The aim is to find the share of Rh replaced by Au at which MgRh (CsCl type) attains a Grüneisen parameter of 1.85, to within 0.02. Calculations with PBEsol in VASP provide the answer. Runs are available at 0, 25, 50 and 100 % and at no other settings.

We begin at 0 % and obtain 1.77. With the first run at the edge of the range and its value too low, every remaining candidate lies on one side. The search turns to 50 % and obtains 1.90. From the last two runs, a linear estimate gives about 31 %. The nearest setting we can use is 25 %, which yields 1.82. The search ends without a match. Settings 25 % and 50 % bracket the target of 1.85, yet both miss it by more than the tolerance. The nearer result belongs to 25 %, at 1.82, and a straight line through the two results crosses the target at about 34 %.

For reference, the table below gives the full sequence of runs described so far.

| share replaced (%) | Grüneisen parameter at 300 K |
|---|---|
| 0 | 1.77 |
| 50 | 1.90 |
| 25 | 1.82 |